The search concerns Li4MgZnSiGeO8 (Pm): which pressure gives a lattice parameter a of 4.90 Å, within 0.01 Å? It is carried out with rigid-ion Morse in LAMMPS. Only the settings 0, 1.5, 3, 4.5 and 6 GPa can be used for runs.

The search begins at 0 GPa, which gives 4.93 Å.

The value so far is too high. Since pressure usually shortens the lattice parameters, 1.5 GPa was run next. It gave 4.90 Å. This is within the tolerance of the target, and the search ends.